## Search for the share of Se replaced by S that gives CsYHgSe3 (Cmcm) a target effective electron mass

The question is at which share of Se replaced by S the effective electron mass of CsYHgSe3 (Cmcm) reaches 0.370 mₑ, within 0.005 mₑ. Calculations with r2SCAN in VASP answer it. Only the settings 0, 16.7, 50, 83.3 and 100 % are available for runs.

The search starts at 50 %. The result is 0.302 mₑ. The result lies below the target. The direction of change is not yet known. A second run follows at 83.3 %. It gives 0.340 mₑ. The direction was right. The step was too short. A run at 100 % follows and gives 0.367 mₑ. This lies within the tolerance. The search ends after three runs.